Among 11 crystals that contain sulfur, one is sought whose minimum direct gap equals 1.033 eV to within 0.020 eV. Calculations with PBE in GPAW are made for a single candidate at a time. The geometries used here are not relaxed with the same method as the properties. They come from an earlier relaxation with rev-vdW-DF2.

The mean atomic mass is already known for every candidate and is listed below.

```
candidate    structure  mean atomic mass (u)
Mo4Te6SeS           Pm                 105.0
Sn2SbS2Cl3      Cmc2_1                  66.2
GeSnS2            Pma2                  63.9
Sn2SeS          Pmn2_1                  87.1
Ge8TeSe5S2          Pm                  73.0
HfPtS4            P2/m                  83.6
Sn2SeS3           P3m1                  68.8
PbSnS2            P3m1                  97.5
Mn2P2Se3S3          R3                  50.5
B2CS              P3m1                  16.4
Zr3Hf2Se3S7       P3m1                  72.8
```

Previous results show a tendency, within crystals that contain sulfur, for a higher mean atomic mass to go with a smaller minimum direct gap. This informs the order in which candidates are examined. Starting with HfPtS4 gives a minimum direct gap of 0.924 eV. Since the result is below the target, Ge8TeSe5S2 is chosen next for its lower mean atomic mass of 73.0 u. Its result is 0.700 eV. With Ge8TeSe5S2 the value drifted away from the target instead of approaching it. This indicates that the mean atomic mass is not the whole story, and the search continues. With the value below the target, a candidate with a lower mean atomic mass is needed, and GeSnS2 (63.9 u) gives 0.696 eV. Contrary to expectation, GeSnS2 takes the value further from the target, which shows that the mean atomic mass does not determine everything. The search goes on. With the value below the target, a candidate with a lower mean atomic mass is needed, and Mn2P2Se3S3 (50.5 u) gives 1.026 eV. The result is within tolerance of the target, which identifies this as the crystal sought.